### Search among crystals that contain yttrium by entropy at 298 K

Which of 10 crystals that contain yttrium has an entropy at 298 K of 45.8 J/(K·mol of atoms), within 1.0 J/(K·mol of atoms)? The entropy at 298 K is calculated for one candidate at a time with PET-OMAD-S in UPET. Known values of volume per atom, from earlier calculations, are collected in the table below for all candidates.

```
candidate  structure  volume per atom (Å³)
YCu5          P6/mmm                 14.29
YScSi2O7          C2                 12.11
Y3InAg2        P-3m1                 23.86
Y2SbP         P4/mmm                 25.48
YTlTe2          R-3m                 32.89
YTlSe2          R-3m                 27.78
Y4Sb3P         Pm-3m                 27.01
YTi3N4         Pm-3m                 10.56
YHf2B6          R-3m                 10.38
YScIn2N4        R-3m                 12.61
```

Since earlier results for crystals that contain yttrium show a higher entropy at 298 K mostly where the volume per atom is larger, the candidates are chosen with this in mind.

1. The first candidate is YTi3N4, with an entropy at 298 K of 17.4 J/(K·mol of atoms).
2. For Y4Sb3P, chosen for its larger volume per atom of 27.01 Å³ after a result that was too low, the calculation gives 38.0 J/(K·mol of atoms).
3. Too low. Moving to a larger volume per atom, the next choice is YTlTe2 (32.89 Å³), which yields 50.1 J/(K·mol of atoms).
4. For YTlSe2, chosen for its smaller volume per atom of 27.78 Å³ after a result that was too high, the calculation gives 46.3 J/(K·mol of atoms).

The target of 45.8 J/(K·mol of atoms) is met within the tolerance by this crystal, and no further candidates are needed.